### Data for Al3AsPN (Imm2): band gap against strain along [010] under uniaxial stress

The strain along [010] under uniaxial stress at which the band gap of Al3AsPN (Imm2) comes to 0.890 eV, within 0.004 eV, is sought. Calculations were performed with r2SCAN in VASP 6.6.1. No settings other than -1, -0.5, 0, +0.5 and +1 % were considered in the calculations.

The first run, at 0 %, gives 0.869 eV.

This is too low, and the direction cannot be told from one run, so a second run is made at +0.5 %, giving 0.880 eV.

The last two runs, joined by a straight line, place the target at about +0.95 %. At +1 %, the nearest setting available, 0.891 eV is obtained.

The deviation from the target is within the tolerance. The search was therefore closed.